Using PBE in Quantum ESPRESSO, the electronic permittivity is calculated for one candidate after another, in order to find which of 16 crystals that contain hafnium reaches 3.86 within 0.10.

The band gap of each candidate is known from earlier calculations and is listed below.

| candidate | structure | band gap (eV) |
|---|---|---|
| Li2HfF6 | P-31m | 7.655 |
| Hf2N2O | Cmc2_1 | 3.365 |
| Hf3SiO8 | C2/m | 2.830 |
| SrHfO3 | cubic perovskite | 3.841 |
| K2HfCl6 | Fm-3m | 4.151 |
| HfPbO3 | P4mm | 2.275 |
| ZrHfTi2O8 | C222 | 2.229 |
| HfTiO4 | P-42_1m | 2.294 |
| HfSiO4 | I4_1/amd | 5.390 |
| HfO2 | Pca2_1 | 4.419 |
| Ba2ZrHfO6 | Fm-3m | 3.390 |
| Rb2HfF6 | P-3m1 | 7.056 |
| Zr2HfTiO8 | I-42m | 3.438 |
| HfSnO4 | P-4m2 | 1.775 |
| HfPbO3 | cubic perovskite | 2.421 |
| CsRbHfCl6 | F-43m | 4.216 |

The choice is guided by earlier results for crystals that contain hafnium: where the band gap is larger, the electronic permittivity mostly takes a smaller value.

The first crystal calculated is Hf3SiO8, with a result of 4.48.

As the value exceeds the target, the next candidate should have a larger band gap. This is Ba2ZrHfO6, at 3.390 eV, which gives 4.72.

The result for Ba2ZrHfO6 moved away from the target, contrary to the rule of thumb. The band gap is therefore not all that determines the result. The search continues. Since the value is too high, a candidate with a larger band gap is chosen, namely HfO2 (4.419 eV). The calculation gives 4.89.

The rule of thumb fails for HfO2, whose result moved away from the target. The band gap is thus not decisive on its own, and further candidates are calculated. To lower the result, the search moves to a larger band gap: HfSiO4, with 5.390 eV, gives 3.88.

The search is thus complete: this crystal meets the requirement within the tolerance.